**Matching a required transverse speed of sound within a set of crystals of space group Pmm2**

This entry documents a search among 13 crystals of space group Pmm2 for a transverse speed of sound of 1.6 km/s (tolerance 0.1 km/s), evaluating candidates individually with MACE-MPA-0 in MACE 0.3.16.

The table below lists, for each candidate, the volume per atom obtained in earlier calculations.

```json
[
  {"candidate": "ZrTi2VSi8", "volume per atom (Å³)": 14.509},
  {"candidate": "AlGa3Bi3As", "volume per atom (Å³)": 30.370},
  {"candidate": "TiNbW2C4", "volume per atom (Å³)": 10.690},
  {"candidate": "SrSn2PbO6", "volume per atom (Å³)": 14.108},
  {"candidate": "MnFe2Ni7Pd2", "volume per atom (Å³)": 12.127},
  {"candidate": "Mg6Te2SeS3", "volume per atom (Å³)": 27.486},
  {"candidate": "ZrTaAl12WMo", "volume per atom (Å³)": 15.361},
  {"candidate": "CaCdAsI", "volume per atom (Å³)": 38.440},
  {"candidate": "Zn4Te2SeS", "volume per atom (Å³)": 25.812},
  {"candidate": "Cd4Te2SeS", "volume per atom (Å³)": 32.160},
  {"candidate": "Co11Rh", "volume per atom (Å³)": 11.263},
  {"candidate": "Ni2AgSn", "volume per atom (Å³)": 14.970},
  {"candidate": "AlCuRu2", "volume per atom (Å³)": 13.573}
]
```

The choice of candidate is guided by earlier results for crystals of space group Pmm2: where the volume per atom is larger, the transverse speed of sound is mostly lower.

Zn4Te2SeS is taken first. Its transverse speed of sound comes out as 2.1 km/s. To bring the result down, a crystal with a larger volume per atom is chosen, namely AlGa3Bi3As at 30.370 Å³, and it yields 1.6 km/s. This crystal is the one that was sought, and the search ends here.